**A target band gap among crystals of space group Cc**

Among 11 crystals of space group Cc, which one reaches a band gap of 0.4 eV within 0.1 eV? The band gap is calculated for a single candidate at a time, using r2SCAN+rVV10 in VASP 6.6.1. The geometries were not relaxed in this step, but earlier with PBEsol.

Each candidate comes with a known mean atomic mass, as listed below.

| candidate | mean atomic mass (u) |
|---|---|
| Ga2S3 | 47.1 |
| SiGeN2O | 28.9 |
| Cd4GeS6 | 65.0 |
| AlIn2P3 | 58.3 |
| Cd4SnS6 | 69.2 |
| YAlGaN3 | 37.9 |
| ScBiO3 | 60.4 |
| AlGa2P3 | 43.2 |
| Au2GeS3 | 93.8 |
| Cd4SiS6 | 60.9 |
| In2Ag2GeS6 | 64.6 |

For crystals of space group Cc, earlier results suggest that the band gap is mostly smaller where the mean atomic mass is higher. We let this guide the search.

1. Our first choice is Ga2S3. Its band gap is 2.3 eV.
2. The value is too high. Cd4GeS6 has a higher mean atomic mass, namely 65.0 u, so it comes next, giving 1.9 eV.
3. To bring the result down, we choose Au2GeS3, whose mean atomic mass is higher at 93.8 u. The calculation gives 0.3 eV.

This is the crystal we were looking for, and the search ends here.